We look for the biaxial strain in the (001) plane that brings the Fermi velocity of TaNb3 (Fm-3m) to 5.34 ×10⁵ m/s, within 0.01 ×10⁵ m/s, using PW91 calculations in FLEUR. The structures come from an earlier relaxation with PBEsol. Each candidate setting must come from this list: -2, -1, 0, +1 and +2 %.

A first calculation at 0 % yields 5.31 ×10⁵ m/s. The value falls short, but a single point gives no direction. A second run at +2 % yields 5.13 ×10⁵ m/s. The result moved away from the target, so we go the other way, to -1 %, which returns 5.34 ×10⁵ m/s. That is within the tolerance, so the search stops here.